The question here is at which biaxial strain in the (001) plane the mean nearest-neighbour distance of HfO2 (P2_1/c) reaches 2.082 Å, within 0.003 Å, and calculations with PBEsol in VASP 6.6.1 are used to answer it. Only the settings -2.4, -1.2, 0, +1.2 and +2.4 % are open to calculation, which means that the value in question has to be located within this fixed set.

We begin at 0 %, where the calculation gives 2.065 Å. It is known that stretching a crystal usually moves its atoms apart. With the current value too low, this fixes the side on which the search must continue, and the run with +2.4 % returned 2.097 Å. On a linear estimate based on the last two runs the target lies at roughly +1.3 %. Of the settings available, +1.2 % comes closest, and there the result is 2.083 Å. The run at +1.2 % gives 2.083 Å, which lies within the tolerance, so +1.2 % is the answer.

The table below summarises the full sequence of runs just described, from the first to the last.

\begin{tabular}{lr}
\hline
strain (\%) & mean nearest-neighbour distance (Å) \\
\hline
0 & 2.065 \\
2.4 & 2.097 \\
1.2 & 2.083 \\
\hline
\end{tabular}